We want the thickness of a film with (001) faces at which VNi2 (Immm) has a density of states near the Fermi level of 1.156 states/eV per atom, within 0.040 states/eV per atom. To find it, runs are made with r2SCAN+rVV10 in VASP 6.6.1. All structures had first been relaxed with PBEsol, and the calculations were then done on them. Only the settings 3.8, 7.5, 11.3 and 15 Å are available for calculation.

Starting at 7.5 Å, we obtain 1.353 states/eV per atom. Too high, then. Since one run alone does not indicate the direction, we make a second at 3.8 Å and obtain 1.849 states/eV per atom. Going in that direction made matters worse. A run at 11.3 Å, on the other side, gives 1.157 states/eV per atom. The result falls within the tolerance, so no further runs are needed. In all, three runs were made.